Target: a volume per atom of 15.83 Å³ for BaPbF6 (R-3m), within 0.03 Å³. Variable: biaxial strain in the (0001) plane. Method: r2SCAN in VASP. Runs are available only at -0.8, 0, +0.8 and +1.6 %.

At +1.6 % the result is 16.19 Å³. The value is too high. Since stretching a crystal usually gives it more volume, the next setting is +0.8 %, which gives 16.00 Å³. By a linear estimate the target lies at about +0.08 %. The next run is at the nearest available setting, 0 %: 15.81 Å³. The target is 15.83 Å³, and this result is within tolerance. The search ends after three runs.

The following table lists each of the runs above in the order in which they were carried out.

```
strain (%)  volume per atom (Å³)
1.6                        16.19
0.8                        16.00
0                          15.81
```